Which of 12 films with (11-20) faces has a surface energy of 3.343 J/m², within 0.100 J/m²? The surface energy is calculated with PBEsol in VASP 6.6.1, one candidate at a time. We begin from earlier calculations, which give the following mean nearest-neighbour distance for the candidates.

```
candidate,crystal structure,film,mean nearest-neighbour distance (Å)
ZrMoN2(11-20),P-6m2,7.3 Å,2.100
ScGaN2(11-20),R-3m,7.8 Å,2.064
TaN(11-20),WC type,10.2 Å,2.156
WSiC2(11-20),P3m1,9.3 Å,1.895
MgHgO2(11-20),P3m1,6.7 Å,1.987
Sc2AlGaN4(11-20),P3m1,5.0 Å,1.921
PdBi(11-20),NiAs type,6.4 Å,2.756
YZnPO(11-20),R-3m,9.6 Å,2.265
GeSb2Se4(11-20),R-3m,5.8 Å,2.504
Zn2SeS(11-20),P3m1,5.8 Å,2.301
In3SbP2(11-20),P3m1,4.3 Å,2.541
Al2Ga2SbAs3(11-20),R3m,6.1 Å,2.472
```

The choice is guided by earlier results for films with (11-20) faces, in which a larger mean nearest-neighbour distance mostly comes with a lower surface energy.

The search starts with PdBi(11-20), which gives 0.906 J/m².

Since the value is too low, we choose TaN(11-20), whose mean nearest-neighbour distance is smaller, at 2.156 Å. Its result is 3.461 J/m².

The linear estimate from the last two results is a mean nearest-neighbour distance of about 2.184 Å. Of the crystals left, YZnPO(11-20), at 2.265 Å, is nearest, and it gives 1.062 J/m².

To summarize the outcome: the wanted crystal should have a mean nearest-neighbour distance between 2.156 Å and 2.265 Å, judging by the results and by the rule used throughout. None of the untried candidates lies there, so the search stops without a match. For reference, the closest value is 3.461 J/m², found for TaN(11-20).